Task: find the strain along [1-100] under uniaxial stress at which the mean nearest-neighbour distance of HfS2 (CdI2 type) reaches 2.5322 Å, within 0.0009 Å. Calculations with r2SCAN+D3(BJ)-ATM in the unnamed plane-wave code. Runs are available only at -2, -1, 0, +1 and +2 %.

Run 1, at 0 %: 2.5419 Å. −1 % was chosen next because stretching a crystal usually moves its atoms apart and the value so far is too high. It gives 2.5328 Å. The result is close enough to 2.5322 Å. Search ends.